# Target net spin moment per atom of MnCoGe (P6_3/mmc): scan in share of Mn replaced by Cr

Target: net spin moment per atom of MnCoGe (P6_3/mmc) equal to 1.45 μB (tolerance 0.02 μB). Varied: share of Mn replaced by Cr. Method: r2SCAN, VASP 6.6.1. The data set contains runs at 0, 25, 50, 75 and 100 % and at no other settings.

Starting value: 1.23 μB at 75 %. This is too low. A single run does not show which direction raises the value, so a second run is made at 25 %. It gives 1.37 μB.

Right direction, insufficient step. Next run at 0 %: 1.45 μB. That lies within the tolerance, so no further runs are made.